### A target band gap among crystals of space group I-4m2

The search covers 17 crystals of space group I-4m2 and seeks a band gap of 4.10 eV, within 0.20 eV. Each step is one HSEsol calculation in VASP. Relaxation of the structures was done first, with PBEsol.

Each candidate's mean atomic mass, known in advance, is given below.

| candidate | mean atomic mass (u) |
|---|---|
| ScTaSiGeO8 | 37.88 |
| ScSnSe2I | 89.70 |
| ScGeSe2I | 80.49 |
| ScTaSi2O8 | 34.17 |
| ScPbSe2I | 107.40 |
| Cd5TeSe2S2 | 91.17 |
| Hf2TiSiO8 | 46.74 |
| TiSi2C3 | 23.34 |
| TiGeO4 | 30.75 |
| ScGeSbS4 | 52.51 |
| YV2BiO8 | 43.98 |
| Hf2SiSnO8 | 52.65 |
| Mg3SeS2 | 36.00 |
| ZrHf2SiO8 | 50.36 |
| AlSb | 74.37 |
| Al3BiAs2 | 73.30 |
| YSc2InN4 | 43.71 |

Guide: among crystals of space group I-4m2, earlier results link a higher mean atomic mass with a smaller band gap in most cases.

The first candidate is ScSnSe2I. Its band gap comes out as 0.86 eV. Since the value is too low, the next candidate has a lower mean atomic mass: ScGeSbS4, with 52.51 u. Result: 0.31 eV. ScGeSbS4 moved the result away from the target, against the rule of thumb. So mean atomic mass is not all that counts. The search continues. Since the value is too low, the next candidate has a lower mean atomic mass: TiGeO4, with 30.75 u. Result: 4.02 eV. This is the crystal sought, and the search stops here after three runs.